Screening crystals of two elements by Young's modulus

This part records a search among 8 crystals of two elements for a Young's modulus of 36.3 GPa, within 4.0 GPa. Each candidate was calculated on its own with PBE in GPAW. The table below lists the mean nearest-neighbour distance of each candidate, taken from earlier calculations.

```
candidate    structure  mean nearest-neighbour distance (Å)
K3As          P6_3/mmc                                 3.39
NiF2          P4_2/mnm                                 2.02
GeS                R3m                                 2.56
CuTe       zinc blende                                 2.55
RuSi             P2_13                                 2.40
PbCl2         fluorite                                 3.06
Na2Te         P6_3/mmc                                 3.18
CdAu           WC type                                 2.92
```

Earlier results show that, among crystals of two elements, a larger mean nearest-neighbour distance mostly goes with a lower Young's modulus. This guided which candidate I tried next. The search began with PbCl2, which gave a Young's modulus of 30.4 GPa. The result was below the target, so the next run was GeS, with its smaller mean nearest-neighbour distance of 2.56 Å. It gave 67.3 GPa. The last two results place the target at a mean nearest-neighbour distance of about 2.98 Å on a straight line. Nearest among the remaining crystals is CdAu (2.92 Å), which gave 48.3 GPa. After three runs, I stopped the search without a match. Judging from the results so far and the rule that guided the search, the wanted crystal should have a mean nearest-neighbour distance between 2.92 Å and 3.06 Å, but none of the untried candidates lies in that range. The closest result was that of PbCl2, at 30.4 GPa.